At what biaxial strain in the (0001) plane does the in-plane stress of TiZn2 (P6_3/mmc) come to −3.517 GPa, to within 0.600 GPa? I looked for it with PET-OMat-S, run in UPET. The runs are limited to -3, -1.5, +1.5 and +3 %.

At −3 %, the first result is −6.983 GPa. Right now the value is too low. Since more stretching needs more tensile stress, I moved to +1.5 %. The value there is 2.713 GPa. A linear estimate through the last two runs points to about −1.4 %. −1.5 % is the nearest setting available, and it gives −3.231 GPa. This is close enough to −3.517 GPa. The search ends after three runs.